**Finding the share of Ti replaced by Zr that gives TiB2 (P6/mmm) the right Debye temperature**

Calculations with PBEsol in VASP are used to track down the share of Ti replaced by Zr at which the Debye temperature of TiB2 (P6/mmm) comes to 952.96 K, allowing a margin of 10.00 K. Runs are available at 0, 33.3, 66.7 and 100 % and at no other settings.

The search begins at 66.7 %, where the result is 1007.07 K. The result lies above the target. To find out which way to go, a second run is made at 33.3 %, and it gives 1097.87 K. Fitting a straight line to the last two points puts the target near 87 %. At 100 %, the nearest setting available, the result is 946.58 K. The result sits close enough to the target to count as a hit, and the search finishes after three runs.